The aim is to identify, from 11 crystals of four elements, a crystal whose effective hole mass equals 0.97 mₑ with a tolerance of 0.06 mₑ. Candidates are calculated one after another with PBEsol in VASP 6.6.1. Previously computed values of the band gap are collected for all candidates in the following table.

```
candidate            band gap (eV)
Ca3Ti2SnO9 (Cmmm)            2.475
Sc2ZnGeO6 (I4/m)             1.825
Ca8MgCdSe10 (P3m1)           1.230
Al3Ga2In2P7 (I-4m2)          1.463
NbAlSi2O8 (I-4m2)            3.169
Ga3CuP2Se2 (P-4m2)           0.450
ZnCdHgS3 (C2)                0.750
Zr2HfSiO8 (I-42m)            4.014
SiGeSn2O8 (Pmmn)             1.606
GaPSe2S2 (C2)                1.512
BaNa2SiSe4 (I-42m)           2.171
```

The choice of candidates is guided by the observation, from earlier results for crystals of four elements, that a larger band gap tends to coincide with a larger effective hole mass.

We begin with NbAlSi2O8, for which the effective hole mass is 1.86 mₑ. With the value too high, a smaller band gap is sought, and Sc2ZnGeO6 (1.825 eV) is selected. It returns 0.96 mₑ. As this matches the target within the tolerance, the crystal sought has been found and the search terminates.